Let's find which of 13 crystals that contain strontium reaches an effective electron mass of 0.257 mₑ, within 0.020 mₑ. The effective electron mass of each candidate comes from r2SCAN in VASP 6.6.1, one at a time.

The table below lists the band gap for every candidate, taken from earlier calculations.

\begin{tabular}{lrr}
\hline
candidate & structure & band gap (eV) \\
\hline
BaSr2Cl6 & P-6 & 5.13 \\
Cs2Sr2BrCl5 & I4/mmm & 5.41 \\
Sr2In2O5 & Ima2 & 1.45 \\
SrGaBO4 & Pnma & 4.29 \\
Ba2SrTi3O9 & P-3m1 & 2.20 \\
Sr3PbS4 & Pm-3m & 1.76 \\
Sr2HfPbO6 & Pmm2 & 1.16 \\
SrHfO3 & P6\_3/mmc & 4.28 \\
SrIn2Se4 & Cccm & 2.23 \\
Sr2CaMgC4O12 & Pm & 5.17 \\
Sr2ZrSnO6 & P4/mbm & 3.65 \\
SrCaHf2O6 & Imm2 & 4.72 \\
SrAgSCl & P4/nmm & 1.67 \\
\hline
\end{tabular}

We can lean on what is known for crystals that contain strontium. There, those with a larger band gap have mostly shown a larger effective electron mass, and this guides the choice.

First we calculate Ba2SrTi3O9. The result is 0.627 mₑ. The value is above the target, so we move to Sr2HfPbO6, with its smaller band gap of 1.16 eV. It gives 0.251 mₑ. That is within the tolerance, so this crystal is the one we were looking for, found after two runs.